I search for the strain along [100] under uniaxial stress at which the minimum direct gap of AlGaIn2N4 (Cm) comes to 0.791 eV, accepting a deviation of 0.006 eV. Each run is a BLYP calculation in SIESTA. Before these calculations, I relaxed the crystal structures with PBE. For the calculations, I am limited to 0, +0.75, +1.5 and +2.25 %.

My first calculation is at 0 %, and the result is 0.910 eV. Starting from the extreme setting gave a value that is too high, so I move inward to +1.5 %. The result is 0.833 eV. A linear estimate from the last two runs puts the target at about +2.32 %. I use the nearest setting, +2.25 %, and obtain 0.793 eV. This is within the tolerance, so the search ends here after three runs.